**Finding the biaxial strain in the plane normal to [111] that gives KZnF3 (cubic perovskite) a chosen minimum direct gap**

The aim is to find the biaxial strain in the plane normal to [111] at which KZnF3 (cubic perovskite) has a minimum direct gap of 4.95 eV, within 0.02 eV. The runs use PBE in the unnamed plane-wave code. Runs can be made at 0, +0.5, +1, +1.5, +2 and +2.5 % only.

At +1 %, the first result is 5.09 eV.

This lies above the target. To find the direction, a run at 0 % follows. It yields 5.22 eV.

A linear estimate from the last two runs puts the target near +2.08 %. The closest setting is +2 %, which gives 4.96 eV.

The result lies within the tolerance. No further runs were needed.